We have 12 crystals of four elements and want one whose band gap is 0.82 eV, plus or minus 0.07 eV. One candidate at a time, we calculate it with HSE06@PBE in GPAW 26.7.0. Just so it's clear, the relaxation of the structures was done earlier, with rVV10.

The mean atomic mass of every candidate is known in advance, so here it is.

| candidate | structure | mean atomic mass (u) |
|---|---|---|
| Pb4Te2SeS | Pm | 149.4 |
| WMo3Te6Se2 | P3m1 | 116.3 |
| WMoTe3S | P3m1 | 115.8 |
| HfZnGe2O5 | P3m1 | 52.1 |
| GeBi2Sb2S7 | P3m1 | 79.9 |
| InGe2SbTe5 | P3m1 | 113.3 |
| CdPbTeSe | R3m | 131.5 |
| PdPtSe4O10 | P-1 | 48.6 |
| MgZnSn2O4 | P4/nmm | 48.9 |
| ZrPt3Se4S4 | P2/m | 93.4 |
| SiPb2N2Cl2 | C2/m | 77.3 |
| Ga4TeSeS2 | P3m1 | 68.7 |

The choice is guided by earlier results for crystals of four elements, in which a higher mean atomic mass mostly came with a smaller band gap.

The first candidate is CdPbTeSe, which gives 1.34 eV. The result is above the target, so we pick a crystal with a higher mean atomic mass, namely Pb4Te2SeS at 149.4 u, and get 0.81 eV. This result falls within the tolerance, which makes this crystal the one being looked for.